We want to find the biaxial strain in the (001) plane at which W2Mo2TeSe7 (Pm) has a volume per atom of 19.844 Å³, give or take 0.050 Å³. To get there, we run PET-OMAD-S+D3(BJ) in UPET. The runs are limited to -2, -1, 0, +1 and +2 %, with nothing in between.

The first run, at 0 %, gives 19.298 Å³. So far the result is too low. The physics helps here: stretching a crystal usually gives it more volume. Following that, we pick +1 %, which comes out at 19.572 Å³. A straight line through the last two runs hits the target at about +2.0 %. The nearest setting we can use is +2 %, which gives 19.845 Å³. This result meets the target within the tolerance, and with three runs made, we're finished.

All the runs we just went through are collected below, in the order they were made.

```
strain (%),volume per atom (Å³)
0,19.298
1,19.572
2,19.845
```